**Control of the density of Li2AuSn (F-43m) by way of the pressure**

For Li2AuSn (F-43m), the density is to be brought to 8.70 g/cm³, within 0.03 g/cm³, by varying the pressure. Calculations with PBEsol in VASP 6.6.1 supply the values. Calculations are available only at 0, 1.5, 3, 4.5 and 6 GPa.

A first calculation at 0 GPa yields 8.21 g/cm³. So far the result is too low. It is known that pressure raises the density. The search therefore moves to 3 GPa, which gives 8.55 g/cm³.

The last two runs, joined by a straight line, meet the target near 4.3 GPa. Of the available settings, 4.5 GPa is closest. It gives 8.71 g/cm³. The target was 8.70 g/cm³. This result is within the tolerance, so no further run is needed.